Band gap of NaLiNb2O6 (R3) as a function of pressure

The task is to find the pressure at which the band gap of NaLiNb2O6 (R3) reaches 5.616 eV, within 0.006 eV. GLLB-SC calculations in GPAW provide the answer. We relax all structures with PBEsol before these calculations. The setup permits calculations at 0, 2, 4 and 8 GPa and at no other settings.

A first calculation at 2 GPa returns 5.584 eV. That is too low, and one run does not show which way to go, so the second run uses 0 GPa. It gives 5.553 eV. The linear estimate from the last two runs puts the target near 4.1 GPa. We run the closest setting, 4 GPa, and get 5.614 eV. This is close enough to 5.616 eV to meet the tolerance, so no further runs follow.